To find a crystal among 8 crystals that contain zirconium with a bulk modulus of 244 GPa (within 4 GPa), I calculated candidates one at a time using LDA in VASP.

Earlier calculations give the volume per atom of every candidate, listed below.

| candidate | structure | volume per atom (Å³) |
|---|---|---|
| ZrPtGe | half-Heusler | 18.9 |
| Ca2ZrSnO6 | P4/mmm | 13.1 |
| MgZrTlIr | F-43m | 17.6 |
| SrZr2PbO6 | Pmm2 | 14.0 |
| ZrTiSn2S2O4 | I4mm | 16.3 |
| ZrN | rock salt | 11.6 |
| ZrC | rock salt | 12.6 |
| ZrHfSiGeO8 | I-4m2 | 11.0 |

The choice is guided by a trend seen in earlier results for crystals that contain zirconium: a larger volume per atom mostly goes with a lower bulk modulus. For ZrTiSn2S2O4, the first candidate, the calculation gives 97 GPa. Too low. Moving to a smaller volume per atom, the next candidate is ZrN at 11.6 Å³, giving 284 GPa. Based on a straight line through the previous two results, a volume per atom of about 12.6 Å³ should do it. That makes ZrC (12.6 Å³) the best choice left, and it gives 247 GPa. It falls within the tolerance, so the crystal has been found.